Which of 12 crystals that contain lanthanum has a density of states near the Fermi level of 1.34 states/eV per atom, within 0.03 states/eV per atom? The density of states near the Fermi level is calculated with r2SCAN in the unnamed plane-wave code, one candidate at a time.

For each candidate, the mean nearest-neighbour distance comes from earlier calculations. They are listed below.

| candidate | structure | mean nearest-neighbour distance (Å) |
|---|---|---|
| LaZn | CsCl type | 3.25 |
| LaAu2Si2 | I4/mmm | 2.64 |
| KLaNb2O6 | P4/mmm | 2.17 |
| LaAl3Pd2 | P6/mmm | 2.74 |
| LaHg2 | P6/mmm | 3.07 |
| LaScTe | P4/nmm | 3.13 |
| SrLaTi2O6 | I-42m | 2.10 |
| LaMg2 | cubic Laves | 3.29 |
| LaCd | CsCl type | 3.41 |
| LaIrP | I4_1md | 2.63 |
| LaTe | NiAs type | 3.28 |
| La2BiO2 | I4/mmm | 2.64 |

For crystals that contain lanthanum, the mean nearest-neighbour distance and the density of states near the Fermi level tend to rise together. Earlier results show that a larger mean nearest-neighbour distance mostly means a higher density of states near the Fermi level. The search follows that hint. We start with SrLaTi2O6. The calculation gives 0.28 states/eV per atom. The result is too low. The next pick is LaCd, with a larger mean nearest-neighbour distance of 3.41 Å. It returns 1.33 states/eV per atom. The result falls within the tolerance. This is the crystal the search set out to find.